At which strain along [001] under uniaxial stress does the minimum direct gap of Al3InN4 (Cm) come to 2.30 eV, within 0.01 eV? Calculations with PBE+D3(BJ), carried out in CP2K 2026.2, are used to answer this. A run may be performed at each of the settings -1, -0.5, 0, +0.5 and +1 %, but at no other setting.

At -1 %, the first calculation yields 2.32 eV.
The first run, at the extreme setting, gave a value that was too high, which leaves only one direction open. The run at -0.5 % comes next and yields 2.30 eV.
This is within the tolerance, and the search ends here.